## Determination of the biaxial strain in the (001) plane at which Al2GaN3 (Immm) attains a prescribed density

At which biaxial strain in the (001) plane does the density of Al2GaN3 (Immm) come to 5.17 g/cm³, within 0.02 g/cm³? Calculations with PBE, carried out in VASP, are used to answer this. The settings for which runs can be made are limited to -2, -1, 0, +1 and +2 %. Values between or beyond these cannot be calculated.

The first run, at +1 %, gives 5.08 g/cm³. The current value is too low. It is known that stretching a crystal usually lowers its density, so the search continues with -1 %, which yields 5.25 g/cm³. Drawing a straight line through the last two points puts the target near -0.1 %. The next run is therefore made at 0 %, the nearest available setting, and gives 5.17 g/cm³. The result agrees with the target of 5.17 g/cm³ within the tolerance, so the search is complete after three runs.